For PbS (rock salt) I looked for the share of S replaced by Se that gives a density of 7.624 g/cm³, accepting a deviation of up to 0.030 g/cm³. The calculations were done with SevenNet-0 in SevenNet. Only the following settings can be run: 0, 25, 50, 75 and 100 %.

The first run, at 100 %, gives 7.888 g/cm³.

The first run was at the end of the setting range, and its value was too high. With only one direction left, I moved to 50 %, which gave 7.635 g/cm³.

That is within tolerance, so I stopped there.